Searching films that contain oxygen for a given ionisation energy

A crystal is sought among 13 films that contain oxygen whose ionisation energy lies within 0.10 eV of 4.05 eV. The candidates are calculated in turn with vdW-DF-C09, run in SIESTA. The structures used here come from an earlier relaxation with PBEsol. Earlier calculations give the following values of band gap for the candidates.

| candidate | crystal structure | film | band gap (eV) |
|---|---|---|---|
| Ta2O5(010) | Pmmn | 6.5 Å | 1.769 |
| MgSiO3(100) | – | 12 Å, O at the surface | 4.529 |
| In2O3(100) | Pbcn | 11.9 Å | 0.989 |
| LiHC2O2(010) | P-1 | 9.4 Å | 2.939 |
| LiIO3(10-10) | P6_3 | 9.4 Å | 3.718 |
| GaInO3(0001) | R-3 | 18.8 Å | 1.677 |
| Mg3ZnO4(11-20) | R-3m | 4.5 Å | 0.648 |
| BaZnO2(10-10) | P3_121 | 17.0 Å | 2.043 |
| HfO2(001) | Pbca | 5.0 Å | 3.206 |
| MgZn3O4(11-20) | P3m1 | 6.5 Å | 1.956 |
| TiO2(001) | I4_1/amd | 7.2 Å | 1.548 |
| Mg2Si2SO5(100) | – | 12 Å, S at the surface | 2.525 |
| TaNbO5(010) | Cm | 3.8 Å | 2.637 |

The choice is guided by a trend seen in earlier results for films that contain oxygen: where the band gap is larger, the ionisation energy is mostly higher.

The calculation for Ta2O5(010), the first candidate, gives an ionisation energy of 5.42 eV. The last value is too high. Choosing a smaller band gap leads to Mg3ZnO4(11-20), with a band gap of 0.648 eV, which gives 4.02 eV. Its result lies within the tolerance, so this is the crystal that was looked for.